Reaching a set minimum direct gap in SrBi2O6 (P-31m) by varying the strain along [11-20] under uniaxial stress

Which strain along [11-20] under uniaxial stress puts the minimum direct gap of SrBi2O6 (P-31m) at 1.34 eV, within 0.01 eV? Calculations with LDA in FLEUR MaX-R8.1 settle it. The crystal structures used here were relaxed with r2SCAN first. Runs are only available at 0, +1, +2 and +3 %.

First run at 0 %, result 1.50 eV. The value from the first run, at the edge of the available settings, is too high. That leaves one direction only, and +1 % gives 1.45 eV. Drawing a straight line through the last two results gives about +3.2 %. At +3 %, the closest setting, the result is 1.34 eV. So the answer is +3 %, giving 1.34 eV for a target of 1.34 eV, found in three runs.